This section describes a search among 11 crystals of two elements for a minimum optical phonon frequency of 54.01 cm⁻¹, allowing 2.00 cm⁻¹. Candidates are calculated one at a time with MACE-MPA-0 in MACE 0.3.16.

The table below lists the volume per atom of each candidate, as known from earlier calculations.

| candidate | structure | volume per atom (Å³) |
|---|---|---|
| HfNi2 | cubic Laves | 13.887 |
| Nb3Ni4 | I4/mmm | 14.064 |
| FePd3 | C2/m | 14.843 |
| Cu3Au | Cu3Au type | 13.599 |
| ZrTa2 | cubic Laves | 20.285 |
| Nb2Co7 | C2/m | 12.265 |
| Co3Cu | C2/m | 11.201 |
| TaW3 | P4_2/mmc | 16.777 |
| MgO | wurtzite | 12.110 |
| Co2Ir | C2/c | 12.191 |
| Li3Mg2 | C2/m | 20.792 |

We know from earlier results that, within crystals of two elements, a larger volume per atom usually comes with a lower minimum optical phonon frequency, and we let this guide the choice.

Our first calculation is for Co2Ir, and the result is 106.67 cm⁻¹.

We are above the target, so a crystal with a larger volume per atom comes next. For TaW3, with 16.777 Å³, the value is 65.32 cm⁻¹.

To bring the value down, the next candidate is ZrTa2, with a larger volume per atom, namely 20.285 Å³. Its result is 52.62 cm⁻¹.

This crystal therefore meets the target of 54.01 cm⁻¹ within the tolerance, and the search ends after three runs.